Screening of crystals that contain aluminium for formation energy

Among 12 crystals that contain aluminium, a crystal is sought whose formation energy equals -0.47 eV/atom, within 0.03 eV/atom. Each candidate is calculated in turn with r2SCAN in VASP. Known from earlier calculations, the volume per atom of the candidates is as follows.

| candidate | structure | volume per atom (Å³) |
|---|---|---|
| Al7Ga | Fm-3m | 15.952 |
| Al3Ga3SbAs5 | Cm | 23.832 |
| Ti3Al2Mo3C4 | P-3m1 | 12.520 |
| Al8In2As5P5 | Cm | 22.587 |
| Al3In2As4P | Imm2 | 24.412 |
| AlGaBiAs | I2_12_12_1 | 27.018 |
| Al5W2N7 | P-6m2 | 9.259 |
| AlIn2As3 | I-4m2 | 26.455 |
| Hf2NbAlN4 | I-4m2 | 10.692 |
| AlS | Pnnm | 23.089 |
| Sc2AlIn3N6 | Fmmm | 11.648 |
| Al3CuAs2S2 | P-4m2 | 20.513 |

Previous results show a trend within crystals that contain aluminium: a larger volume per atom mostly goes with a higher formation energy. The search uses this to choose.

1. Calculation begins with AlGaBiAs, which gives -0.24 eV/atom.
2. Because the last result is too high, AlS is chosen next for its smaller volume per atom, 23.089 Å³. It yields -0.99 eV/atom.
3. The last two results, on a straight line, point to a volume per atom near 25.813 Å³. Among the candidates not yet calculated, AlIn2As3 (26.455 Å³) lies nearest and gives -0.46 eV/atom.

Since its value falls within the tolerance, this crystal is the one sought.